**A mean nearest-neighbour distance to order: choosing from crystals of space group P-3m1**

My aim was a crystal with a mean nearest-neighbour distance of 3.19 Å, within 0.03 Å, chosen from 10 crystals of space group P-3m1. I calculated each candidate's mean nearest-neighbour distance in turn with PBEsol in VASP.

For every candidate, the mean atomic mass is already known:

| candidate | mean atomic mass (u) |
|---|---|
| SnP | 74.84 |
| Ge3Sn | 84.15 |
| Tl2SnF6 | 71.27 |
| Ti3Ni2 | 52.20 |
| Cs4CuIrC4 | 83.54 |
| Cd3SeS2 | 80.05 |
| YScIn2O6 | 45.95 |
| KBa2Ta3O9 | 66.71 |
| Ca3CdHg2 | 105.64 |
| MgPb2TeSe2 | 120.71 |

Earlier results for crystals of space group P-3m1 show that those with a higher mean atomic mass mostly have a larger mean nearest-neighbour distance, and I used this to guide my choice.

First up is SnP, with a mean nearest-neighbour distance of 2.42 Å. The value is too low, so the next candidate has a higher mean atomic mass: Ca3CdHg2, at 105.64 u, giving 3.20 Å. So Ca3CdHg2 it is, with 3.20 Å. That took two runs.